Locating a wanted volume per atom among crystals of two elements

Calculations with SevenNet-0 in SevenNet search 11 crystals of two elements for a volume per atom of 15.469 Å³, within 0.800 Å³, one candidate at a time. The following table gives the known mean atomic mass of all candidates.

\begin{tabular}{lrr}
\hline
candidate & structure & mean atomic mass (u) \\
\hline
PbBi & CsCl type & 208.09 \\
NbMo3 & P4/mmm & 95.19 \\
Al3Cu4 & I4/mmm & 47.88 \\
MgCd3 & Cu3Au type & 90.38 \\
MoO2 & P4\_2/mnm & 42.65 \\
ErBi & rock salt & 188.12 \\
SiSn & rock salt & 73.40 \\
FeNi & R-3m & 57.27 \\
Nb3Al & Pm-3n & 76.43 \\
WSi2 & P6\_222 & 80.00 \\
TiO2 & I4\_1/amd & 26.62 \\
\hline
\end{tabular}

The search draws on a trend among crystals of two elements: in earlier results, those with a higher mean atomic mass mostly show a larger volume per atom.

First in line is PbBi, with a calculated volume per atom of 32.049 Å³. Too high, so we pick a crystal with a lower mean atomic mass. The choice is WSi2, at 80.00 u, which gives 13.664 Å³. From the last two results, a linear estimate places the target at a mean atomic mass of about 92.58 u. We choose MgCd3, whose mean atomic mass of 90.38 u is nearest, and obtain 22.089 Å³. After three runs, the search ends without a match. The results so far and the guiding rule place the wanted crystal at a mean atomic mass between 80.00 u and 90.38 u, yet none of the untried candidates falls in that range. The closest result belongs to WSi2, at 13.664 Å³.